Among 10 crystals that contain indium, the workflow seeks one with a formation energy within 0.02 eV/atom of −0.44 eV/atom, calculating the formation energy with PBE in VASP for one candidate at a time. Known mean atomic mass for all candidates:

\begin{tabular}{lr}
\hline
candidate & mean atomic mass (u) \\
\hline
InAuSeS (I2\_12\_12\_1) & 106 \\
Al3InAs2P2 (Pm) & 51 \\
Al2In3Sb5 (Imm2) & 101 \\
Sc2AlGaIn2N6 (Pmm2) & 42 \\
Li3In2 (P-3m1) & 50 \\
In2Au3Sn (C2/m) & 157 \\
Al3InAsP3 (Pmm2) & 45 \\
LiInCdNi (F-43m) & 73 \\
InAlN2 (Pna2\_1) & 42 \\
GaIn4Sb3P2 (R3m) & 96 \\
\hline
\end{tabular}

For crystals that contain indium, the formation energy is mostly higher where the mean atomic mass is higher, according to earlier results. The next candidate is chosen on this basis.

The search starts with LiInCdNi, whose formation energy comes out as −0.21 eV/atom. Too high. A candidate with a lower mean atomic mass is next, Sc2AlGaIn2N6 (42 u), which gives −0.63 eV/atom. From a straight line through the last two runs, the target lies near a mean atomic mass of 56 u. Al3InAs2P2 (51 u) is nearest among the rest and gives −0.44 eV/atom. The search stops here, since this crystal matches −0.44 eV/atom.